# The bulk modulus of crystals of three elements: locating a target value

Which of the 12 crystals of three elements has a bulk modulus of 33 GPa? A result within 6 GPa is accepted, and the bulk modulus is obtained for each candidate separately from PBEsol calculations in VASP. Earlier calculations give the mean nearest-neighbour distance of the candidates, which is tabulated below.

| candidate | mean nearest-neighbour distance (Å) |
|---|---|
| Al3InO6 (R-3) | 1.890 |
| Zn3HgTe4 (P3m1) | 2.653 |
| Na2LiPb (F-43m) | 3.184 |
| AlInTe2 (Pnma) | 2.755 |
| Hf2AlSi2 (Immm) | 2.546 |
| AlCo2Ru (Heusler) | 2.499 |
| HfTaSi2 (P4/mmm) | 2.593 |
| NaHF2 (R-3m) | 1.435 |
| KYS2 (R-3m) | 2.841 |
| KHgAs (P6_3/mmc) | 2.947 |
| ZrTeO4 (Cmmm) | 2.113 |
| Mg3ZnO4 (Pm-3m) | 2.114 |

Earlier results for crystals of three elements show that those with a larger mean nearest-neighbour distance mostly have a lower bulk modulus. This is used to guide the choice of the next candidate.

A first calculation is made for Mg3ZnO4, giving 168 GPa. The value lies above the target. A candidate with a larger mean nearest-neighbour distance is therefore needed, and KHgAs, with 2.947 Å, is calculated, giving 29 GPa. This meets the target: KHgAs gives 29 GPa.